For Ru (hcp), I searched for the pressure that gives a Fermi velocity of 7.26 ×10⁵ m/s within 0.01 ×10⁵ m/s, using calculations with PBEsol in the unnamed plane-wave code. The settings available to me were 0, 2.5, 5, 7.5 and 10 GPa, and no others.

The first calculation was at 0 GPa, and the result was 7.00 ×10⁵ m/s. Since I had started at one end of the range and the result was too low, I could only move in one direction. I chose 5 GPa next, and it gave 7.13 ×10⁵ m/s. A straight line through the last two runs reaches the target at about 10.0 GPa. The nearest setting I could use was 10 GPa, and it gave 7.26 ×10⁵ m/s. Since this lies within the tolerance, I took it as the final result and stopped.